Here the number of layers is varied until the electron affinity of ZrSe2 (CdI2 type) comes to 5.433 eV, allowing 0.006 eV either way. Each run is an LDA calculation in CP2K 2026.2. Only the following settings can be run: 1, 2, 3 and 4 layers.

I started at 4 layers, which gives 5.489 eV. At an end of the range, the first value was too high. There is nothing further out to try, so the search steps inward to 2 layers, where the value is 5.433 eV. That is within tolerance of the target, so the search stops here.